## Selection among crystals that contain boron by minimum direct gap

This section searches 8 crystals that contain boron for a minimum direct gap of 1.1 eV within 0.1 eV, calculating one candidate at a time with LDA in ABINIT. The crystal structures had previously been relaxed with PBE.

Known values of the mean atomic mass for the candidates are as follows.

```
candidate,structure,mean atomic mass (u)
LiBS2,R3m,20.47
AgBS2,R3m,45.70
InBN2,P3m1,38.41
ScBN2,P3m1,20.95
AlBP2,R3m,24.93
BC2N,Pmm2,12.21
GaBP2,R3m,35.62
BN,wurtzite,12.41
```

Within crystals that contain boron, those with a higher mean atomic mass have in earlier results mostly shown a smaller minimum direct gap. The next candidate is chosen with this in mind.

AlBP2 is calculated first and gives 1.4 eV. The result exceeds the target. The next candidate is therefore InBN2, whose mean atomic mass is higher at 38.41 u. Its result is 0.8 eV. A straight line through the two latest results reaches the target at a mean atomic mass near 31.67 u. With 35.62 u, GaBP2 is the nearest remaining candidate and gives 1.1 eV. This crystal is therefore the one sought, and the search ends.